### Crystals that contain magnesium: which one has the wanted density

Which of 12 crystals that contain magnesium has a density of 2.773 g/cm³, within 0.200 g/cm³? Candidates are calculated one at a time with MACE-MPA-0 using MACE. Each candidate has a known mean atomic mass. These values are listed here.

```
candidate    structure  mean atomic mass (u)
MgHg4O5            R3m                 90.67
MgSnN2          Pna2_1                 42.76
MgSi2O4           Imma                 20.64
MgZnNiAu        P4/mmm                 86.34
Mg3Cu8Pd         P-4m2                 57.31
MgSnO2          Pmn2_1                 43.75
Mg4CdPdAs4          Pm                 61.57
Mg4As2Se         P-6m2                 46.58
Mg3SnPb2Se6       C2/m                 89.99
MgCd3O4         Cmc2_1                 53.19
Mg3Zn2SnO6          Cm                 34.86
MgBe3O4           P3m1                 14.42
```

For crystals that contain magnesium, earlier data link mean atomic mass and density. A higher mean atomic mass mostly comes with a higher density. The search follows this link.

First, Mg3SnPb2Se6 is calculated. It gives 5.934 g/cm³. This is too high. So a crystal with a lower mean atomic mass is next: MgCd3O4, with 53.19 u. It gives 5.655 g/cm³. The value exceeds the target. The search moves to a lower mean atomic mass. MgSi2O4 has 20.64 u and gives 3.136 g/cm³. The last two results, joined by a straight line, suggest a mean atomic mass of about 15.95 u. MgBe3O4 is nearest among those left, at 14.42 u. It gives 2.889 g/cm³. This crystal meets the target. No further candidates were checked.